**Screening crystals of four elements for a target Debye temperature**

Which of 9 crystals of four elements has a Debye temperature of 205 K, to within 10 K? I answer it with PBEsol in the unnamed code, one candidate after another.

Here is the volume per atom for each candidate, as known from earlier calculations.

| candidate | structure | volume per atom (Å³) |
|---|---|---|
| ZnCuAgPt | Pmm2 | 14.16 |
| MgTiGeO5 | Amm2 | 11.05 |
| Mn3Fe6Si2Ge | Immm | 10.69 |
| AlGaP2Se8 | C2 | 24.83 |
| Ga2BSbAs2 | P3m1 | 21.04 |
| Mg3TeSeS | P3m1 | 27.09 |
| SrCaRu2O6 | P4/mmm | 11.76 |
| Cd3HgTe2Se2 | P3m1 | 31.17 |
| Mg2Zn5Te6S | R3m | 28.03 |

The choice follows a trend from earlier results for crystals of four elements: a larger volume per atom mostly comes with a lower Debye temperature.

My first calculation is for Ga2BSbAs2 and gives 366 K. Too high, so I move to a larger volume per atom. Mg2Zn5Te6S has 28.03 Å³ and comes out at 210 K. That does it: Mg2Zn5Te6S gives 210 K, within range of 205 K.